For HfWO4 (P4/mmm), the strain along [001] under uniaxial stress is sought at which the density of states near the Fermi level equals 0.62 states/eV per atom, with a tolerance of 0.01 states/eV per atom. The values are obtained from calculations with PBE in FLEUR. The calculations rest on crystal structures obtained beforehand by relaxation with PBEsol. Calculations can be performed only at the following settings: -1.5, -0.75, 0, +0.75 and +1.5 %.

At 0 %, the first run produces a value of 0.69 states/eV per atom. The value exceeds the target, but one run gives no indication of the direction to take. A second run at -0.75 % gives 0.65 states/eV per atom. According to a linear estimate from the last two runs, the target lies at about -1.31 %. The calculation is carried out at -1.5 %, the nearest available setting, and produces 0.61 states/eV per atom. With this result the target of 0.62 states/eV per atom is met within the tolerance, and the search is complete.

The runs described above are listed in the following table in the order in which they were carried out.

| strain (%) | DOS within 0.2 eV of the Fermi level (states/eV per atom) |
|---|---|
| 0 | 0.69 |
| -0.75 | 0.65 |
| -1.5 | 0.61 |